The target is a density of 12.531 g/cm³ for ScTaV2Re2 (Imm2), with a tolerance of 0.030 g/cm³. The setting to be varied is the pressure. All runs use PBEsol in VASP. Only the settings 0, 4, 8 and 12 GPa can be computed. Values between them are not available.

At 8 GPa, the starting point, the value is 12.731 g/cm³. The current value is too high. We recall that pressure raises the density. This points to 0 GPa as the next setting, and the calculation gives 12.321 g/cm³. The last two runs define a straight line. It meets the target at roughly 4.1 GPa. The closest setting available is 4 GPa, with a result of 12.531 g/cm³. That value falls within the tolerance, and the search stops here.

The table gives every run from the steps above. Rows follow the order of calculation.

| pressure (GPa) | density (g/cm³) |
|---|---|
| 8 | 12.731 |
| 0 | 12.321 |
| 4 | 12.531 |